The aim is to find which of 12 sheets that contain iodine has an energy above the bulk of 0.26 J/m² within 0.01 J/m². Calculations with r2SCAN+D3(BJ) in VASP treat the candidates one after the other. The following table collects the mean nearest-neighbour distance of each candidate as obtained in earlier calculations.

| candidate | form | mean nearest-neighbour distance (Å) |
|---|---|---|
| MgI2 | 4 layers | 2.9156 |
| Mg4I5Br3 | single layer | 2.7808 |
| LaI3 | single layer | 3.1763 |
| BiSbS2I2 | single layer | 2.7359 |
| BiSbI6 | single layer | 3.0431 |
| MgZnI4 | 2 layers | 2.8659 |
| YCI | single layer | 2.2509 |
| YSbI6 | single layer | 3.0305 |
| MoPI | 2 layers | 2.5571 |
| SbAsI6 | single layer | 2.8969 |
| Ag2IBr | 3 layers | 2.7731 |
| Cd2I3Cl | 2 layers | 2.8712 |

The choice of candidates follows a trend seen in earlier results for sheets that contain iodine. In these, a larger mean nearest-neighbour distance usually comes with a lower energy above the bulk.

MgI2 comes first, with a calculated energy above the bulk of 0.20 J/m².

A smaller mean nearest-neighbour distance should raise the result, so we calculate Cd2I3Cl, with 2.8712 Å, and find 0.18 J/m².

With Cd2I3Cl, the value moves the wrong way, which shows that factors besides the mean nearest-neighbour distance matter. We proceed with further candidates. To bring the value up, we move to Mg4I5Br3, which has a smaller mean nearest-neighbour distance (2.7808 Å). Its result is 0.18 J/m².

This is too low, so we turn to a crystal with a smaller mean nearest-neighbour distance: BiSbS2I2, with a mean nearest-neighbour distance of 2.7359 Å, gives 0.38 J/m².

The result lies above the target, which points to Ag2IBr with its larger mean nearest-neighbour distance of 2.7731 Å. It yields 0.26 J/m².

This crystal fulfils the criterion, which concludes the search.